Which of 13 crystals of three elements has an elastic constant C12 of 260.3 GPa, to within 6.0 GPa? The elastic constant C12 is calculated for one candidate after another with PET-MAD-S 1.6 in UPET 0.3.1.

From earlier calculations, volume per atom is already known for each candidate:

```
candidate  structure  volume per atom (Å³)
Al3Ga3Cd2      P-4m2                  18.2
WMoO4        P-42_1m                  11.1
Ge4SnC          P3m1                  21.0
Be2HgP2        P-3m1                  15.6
Mg6Se5S         P3m1                  25.7
ScInN2      I4_1/amd                  11.9
NbAgRu2      Heusler                  15.1
B6P5N           P31m                  10.6
Cd5Te4Se         I-4                  33.9
Y3Si2F         P-4m2                  23.6
BaAlSi         P-6m2                  27.7
BaLu2Hf        P-6m2                  30.3
Ge4SeS7          R3m                  19.9
```

For crystals of three elements, earlier results indicate that elastic constant C12 mostly falls where volume per atom is larger. The search uses this to pick candidates.

1. The first candidate is BaLu2Hf, with an elastic constant C12 of 56.5 GPa.
2. Too low. Next is WMoO4, whose volume per atom of 11.1 Å³ is smaller, with a result of 260.6 GPa.

This crystal is the one that was looked for, and the search ends here.